Which biaxial strain in the (0001) plane gives Mg3Sb2 (P-3m1) the strain normal to the plane we want?

For Mg3Sb2 (P-3m1), the aim is a strain normal to the plane of −2.1 %, within 0.2 %. The question is what biaxial strain in the (0001) plane gets there, and PBEsol calculations in VASP answer it. Not every setting is open to calculation. Runs can be carried out at -3, -1.5, +1.5 and +3 % only.

The first run, at −1.5 %, gives 0.9 %.

The result so far is too high, and physics points the way: a crystal that is stretched in a plane usually gets thinner across it. Moving accordingly to +3 % gives −2.1 %.

With that, the target of −2.1 % is met within the tolerance after two runs.